The share of Te replaced by Se that gives HgTe (zinc blende) a chosen bulk modulus

The task is to find a share of Te replaced by Se for HgTe (zinc blende). At that share of Te replaced by Se, the bulk modulus should be 40 GPa, within 1 GPa. Calculations with r2SCAN in the unnamed code answer this. The settings at which a calculation may be performed are restricted to 0, 50, 75 and 100 %.

Start at 75 %. The result is 47 GPa.

The value is too high. With one run, the direction is open. A second run at 0 % yields 40 GPa.

The value is close enough to the target. No further runs are needed.